A series of G0W0@PBE calculations with VASP was used to identify the biaxial strain in the (001) plane at which the band gap of Mg3ZnO4 (Pm-3m) comes to 3.96 eV, within 0.01 eV. Prior to these calculations, the geometries were relaxed with PBE. Calculations are available only at the following settings: -1, 0, +1 and +2 %.

The first run, at 0 %, gives 4.22 eV. The result is too high. Because one run does not reveal the trend, a further calculation at −1 % was carried out, giving 4.25 eV. Since the last step increased the deviation, we turned to the other side, at +2 %, which gives 3.96 eV. The tolerance is thus satisfied, and the search terminates after three runs.